### Worked exercise: searching crystals that contain titanium for a given formation energy

Among 12 crystals that contain titanium, one with a formation energy of -0.67 eV/atom, within 0.09 eV/atom, is to be found. Candidates are calculated one by one with PBEsol in GPAW.

We start from known values. The mean nearest-neighbour distance of each candidate has been calculated before, and the table shows the results.

| candidate | mean nearest-neighbour distance (Å) |
|---|---|
| Ti3MoSi8 (C222) | 2.5133 |
| Ti3Sn (P6_3/mmc) | 2.8816 |
| Ti2FeSeS2 (C2) | 2.4182 |
| Hf2TiVMo8 (P-4m2) | 2.7562 |
| TiZnSb2S6 (R3) | 2.4091 |
| Zr2HfTiPb4O12 (Amm2) | 2.0712 |
| BaCaTi2O6 (P4/mmm) | 2.1004 |
| TiTaAl2 (Pmmm) | 2.8010 |
| TiRh (WC type) | 2.6396 |
| Ti2AlCu (P2_1/m) | 2.6200 |
| Ti2Ga (P6_3/mmc) | 2.6230 |
| CsTiCl3 (cubic perovskite) | 2.7071 |

Among crystals that contain titanium, a larger mean nearest-neighbour distance mostly goes with a higher formation energy, according to earlier results. This helps us choose the next candidate. Starting with Zr2HfTiPb4O12, we find a formation energy of -2.49 eV/atom. This is too low, so we turn to a crystal with a larger mean nearest-neighbour distance: Ti3MoSi8, with 2.5133 Å. It gives -0.64 eV/atom. We have found the crystal we were looking for, which ends the search.